Which of 13 films that contain indium has a band gap of 0.9 eV, within 0.1 eV? Candidates are calculated one at a time with LDA in VASP 6.6.1. The mean nearest-neighbour distance of each candidate is known from earlier calculations. The values are listed below.

| candidate | crystal structure | film | mean nearest-neighbour distance (Å) |
|---|---|---|---|
| InAg(100) | – | 7 Å, In at the surface | 2.858 |
| In3AsP2(100) | Imm2 | 6.3 Å | 2.527 |
| InAg2(11-20) | R3m | 9.1 Å | 2.756 |
| AgInTe2(110) | I-42d | 4.5 Å | 2.683 |
| InN(10-10) | wurtzite | 12.2 Å | 2.091 |
| ScInCu2O4(010) | C2/m | 6.4 Å | 1.856 |
| InPt2As(100) | Pmn2_1 | 7.4 Å | 2.501 |
| InAlN2(110) | I-42d | 9.9 Å | 1.908 |
| Li5InTl(11-20) | R3m | 4.6 Å | 2.716 |
| ScInO3(11-20) | R3c | 8.0 Å | 2.028 |
| In5SbAs2P2(100) | I-4m2 | 8.6 Å | 2.569 |
| In2CuIrSn2(11-20) | R-3m | 9.0 Å | 2.658 |
| AlInS3(10-10) | P6_3/mmc | 6.8 Å | 2.361 |

The choice of candidates is guided by earlier results for films that contain indium. In these, the band gap is mostly smaller when the mean nearest-neighbour distance is larger. Candidate 1 is InAg(100). Its band gap is 0.0 eV. This result is too low, so the next candidate should have a smaller mean nearest-neighbour distance. It is InPt2As(100), with a mean nearest-neighbour distance of 2.501 Å, and gives 0.0 eV. Since the value is too low, InN(10-10) is taken next for its smaller mean nearest-neighbour distance of 2.091 Å. The result is 0.2 eV. The value lies below the target. The next choice is ScInCu2O4(010), with a smaller mean nearest-neighbour distance of 1.856 Å. It gives 1.0 eV. The crystal therefore meets the target. No further candidates were examined.